Which of the films that contain sulfur reaches a wanted ionisation energy

The question is which of 11 films that contain sulfur reaches an ionisation energy of 3.892 eV, within 0.090 eV. I compute the candidates one by one with PBE in VASP.

From earlier calculations, I already have the band gap for every candidate:

| candidate | crystal structure | film | band gap (eV) |
|---|---|---|---|
| Zn3Be3Se2S4(010) | Cm | 16.8 Å | 2.7 |
| NaBiSeS(100) | Pmn2_1 | 6.3 Å | 1.1 |
| K2TaAgS4(010) | Fddd | 16.9 Å | 1.8 |
| ZnHgS2(11-20) | P3m1 | 8.0 Å | 1.5 |
| Lu2Sc2SO5(001) | – | 12 Å, S at the surface | 1.7 |
| Sr2SO(11-20) | R-3m | 5.9 Å | 1.5 |
| Pb3SeS2(100) | Imm2 | 4.3 Å | 1.7 |
| Cd4SeS3(11-20) | P3m1 | 4.2 Å | 2.3 |
| BaS2(010) | C2/c | 7.2 Å | 1.2 |
| BaAg2S2(11-20) | P-3m1 | 4.4 Å | 1.3 |
| ZnCdHg2S4(010) | Cm | 10.3 Å | 1.1 |

Among films that contain sulfur, those with a larger band gap have mostly shown a higher ionisation energy in earlier results. I relied on this when selecting candidates.

The first candidate is K2TaAgS4(010), with an ionisation energy of 5.052 eV. To bring the value down, I pick BaS2(010), with a smaller band gap (1.2 eV), and get 3.572 eV. From a straight line through the last two points, the target should lie at a band gap of about 1.3 eV. Among the remaining crystals, BaAg2S2(11-20) at 1.3 eV is closest. It gives 3.930 eV. It matches the target of 3.892 eV, so the search ends with this crystal.